Calculations with GFN1-xTB in tblite are used to find the biaxial strain in the (0001) plane at which Si4SnC5 (R3m) attains a mean nearest-neighbour distance of 1.9404 Å, to within 0.0008 Å. Calculations are available only at the settings -1, -0.5, 0, +0.5 and +1 %.

At 0 %, the initial run gives 1.9336 Å.

Physical reasoning fixes the next step. The present value is too low, and stretching a crystal usually moves its atoms apart, so the search continues with +1 %, giving 1.9406 Å.

This satisfies the tolerance, which concludes the search.

The runs, interpolated, indicate that 1.9404 Å is met exactly at about +0.971 %.